The aim was to find the pressure at which the volume per atom of Hf2Pb2N3F3 (Pmmm) came to 13.984 Å³, within 0.070 Å³. The runs used PBE in SIESTA. Only a fixed set of settings was available for the simulations: 0, 4, 8, 12 and 16 GPa.

The first run, at 4 GPa, gave 14.720 Å³. The value so far was too high. Since pressure lowers the volume per atom, the next run used 8 GPa, which gave 14.341 Å³. A straight line through the last two runs reached the target at about 11.8 GPa. The nearest available setting was 12 GPa, which gave 14.002 Å³. The value was within the tolerance of the target, which ended the search after three runs.